The task was to set the share of Ti replaced by Ge so that TiO2 (Fd-3m) had a lattice parameter a of 8.1434 Å, within 0.0200 Å. Calculations with r2SCAN in the unnamed plane-wave code answered it. Runs were possible only at 0, 25, 50, 75 and 100 %.

First we tried 25 %. That gave 8.2463 Å.

The value lay above the target. One run could not tell us which way to move. At 50 %, we got 8.1481 Å. That met the tolerance. The search was over after two runs.